**Searching crystals that contain silicon for a target formation energy**

To find a crystal among 13 crystals that contain silicon with a formation energy of -0.575 eV/atom to within 0.100 eV/atom, sequential r2SCAN calculations were carried out in VASP 6.6.1.

For each candidate, the volume per atom had been obtained in earlier calculations. These values are shown below.

```
candidate            volume per atom (Å³)
NiPd2RuSi4 (Pm)                      13.7
Pt6Si2Pb (P-6)                       16.0
SiSn3 (Fmm2)                         32.8
Ta6WSi7 (C2/m)                       15.9
Zn4Si3GeAs8 (C2)                     21.9
ZrHf3Si8 (Amm2)                      16.3
ZrTaSi4 (C2/m)                       15.8
ZrSiO4 (P2_1/c)                      10.1
Th2SiGeTe2 (P4/nmm)                  27.2
HfSi2GeO8 (Immm)                      9.4
HfWSiGeO8 (P-1)                      10.2
SiSn (Pnnm)                          27.0
Zr2Si3Ge3C2 (R3m)                    17.9
```

For crystals that contain silicon, earlier results indicated that the formation energy was mostly higher when the volume per atom was larger. The choice of candidates followed this trend.

The first candidate was Pt6Si2Pb, with a calculated formation energy of -0.429 eV/atom. To lower the result, we selected Ta6WSi7, whose volume per atom of 15.9 Å³ was smaller, and obtained -0.076 eV/atom. With Ta6WSi7, the result moved in the wrong direction, which indicated that the volume per atom was not all that counted. Further candidates were calculated. Since the value exceeded the target, the next candidate was chosen with a smaller volume per atom. The calculation for NiPd2RuSi4 (13.7 Å³) yielded -0.542 eV/atom. This crystal was accordingly the one sought, and no further candidates were examined after three runs.